AlGa5N6 (P31m): share of Ga replaced by In required for a specified lattice parameter a

This search looks for the share of Ga replaced by In that brings the lattice parameter a of AlGa5N6 (P31m) to 5.5834 Å, to within 0.0300 Å, using PET-OMAD-S calculations in UPET 0.3.1. Runs are available only at the following settings: 0, 20, 60, 80 and 100 %.

Starting at 60 %, the run returns 5.7992 Å.

With one result too high and no direction known, the next run goes to 0 %. It gives 5.4910 Å.

A straight line through the last two runs reaches the target at about 18 %. The nearest available setting is 20 %, which gives 5.5936 Å.

That lies within the tolerance, which ends the search.